We have 13 crystals that contain indium and want one whose volume per atom is 25.945 Å³, give or take 0.600 Å³. The volume per atom is calculated with GPAW at the PBE level, one crystal at a time.

The following table gives the mean atomic mass of each candidate. These values are already known.

```
candidate,mean atomic mass (u)
Al3InAs2P2 (Pm),51
AlInSbN (R3m),69
AlGaIn2Se4S2 (P1),71
AlGaInSb3 (P-4m2),96
AlIn4BAs6 (C222),79
InGeSbS4 (I-4m2),62
InCuSe2 (Pmn2_1),84
MnInAgPd (F-43m),96
AlGaIn2Sb4 (P-4m2),102
InSe (rock salt),97
TiIn3O6 (R3),49
GaInCu2S4 (I-4),55
InCu (CsCl type),89
```

A helpful pattern from earlier results on crystals that contain indium is that a higher mean atomic mass usually comes with a larger volume per atom. We follow it when choosing.

The first candidate is AlGaIn2Se4S2. Its volume per atom comes out as 22.845 Å³. We are below the target, so we go to AlIn4BAs6, whose mean atomic mass is higher at 79 u. This gives 25.284 Å³. A straight line through the last two results puts the target at a mean atomic mass of about 81 u. Of the crystals left, InCuSe2 comes nearest, with 84 u, and it gives 25.580 Å³. The result is near enough to 25.945 Å³, and this crystal is the one we wanted.